# Finding the thickness of a film with (11-20) faces that gives ZrTaCN (P3m1) the wanted density of states near the Fermi level

For ZrTaCN (P3m1), I look for the thickness of a film with (11-20) faces that brings the density of states near the Fermi level to 0.431 states/eV per atom, with a tolerance of 0.010 states/eV per atom. Each run is a PBE calculation in GPAW. For this question, I am limited to 4.7, 6.3, 7.9 and 9.4 Å.

I start with a run at 7.9 Å and obtain 0.463 states/eV per atom.

The value is too high. With only one run I cannot tell in which direction to move, so I try 6.3 Å next and obtain 0.480 states/eV per atom.

The direction was wrong. On the other side, at 9.4 Å, the value is 0.432 states/eV per atom.

That meets the tolerance, and the search is complete.